**Elastic constant C33 across crystals of space group P4/mmm that contain oxygen: search for a target value**

Goal: an elastic constant C33 of 253 GPa (tolerance 7 GPa) among 11 crystals of space group P4/mmm that contain oxygen. Method: r2SCAN in VASP, one candidate per run.

The formation energy of each candidate is known from earlier calculations and is listed below.

| candidate | formation energy (eV/atom) |
|---|---|
| CaTaNO2 | −2.56 |
| InAgO | −0.34 |
| MgCdO2 | −1.99 |
| TaAlPb2O6 | −2.50 |
| KLaHf2O6 | −3.65 |
| BaZr2PbO6 | −3.18 |
| SrCdO2 | −2.09 |
| BaNbPO2 | −2.09 |
| Ba6SiGeO2 | −1.44 |
| KLaTi2O6 | −3.40 |
| Ba2ZrTiO6 | −3.54 |

To choose among the candidates, I rely on earlier results for crystals of space group P4/mmm that contain oxygen, which show that those with a higher formation energy mostly have a lower elastic constant C33.

I began with InAgO, whose elastic constant C33 I calculated as 215 GPa.

Since the value falls short of the target, I took Ba6SiGeO2, whose formation energy is lower at −1.44 eV/atom. The result was 84 GPa.

Contrary to the rule of thumb, Ba6SiGeO2 lies further from the target. The formation energy is evidently not all that counts, and I went on with further candidates. To bring the value up, I picked BaZr2PbO6, with a lower formation energy (−3.18 eV/atom), and got 324 GPa.

The two latest results, joined by a straight line, point to a formation energy of roughly −2.67 eV/atom. I chose CaTaNO2, whose formation energy of −2.56 eV/atom is closest, and got 464 GPa.

Against the rule of thumb, CaTaNO2 moved away from the target. Since the formation energy does not decide everything, I carried on. To bring the value down, I picked MgCdO2, with a higher formation energy (−1.99 eV/atom), and got 249 GPa.

This crystal is the one I was looking for.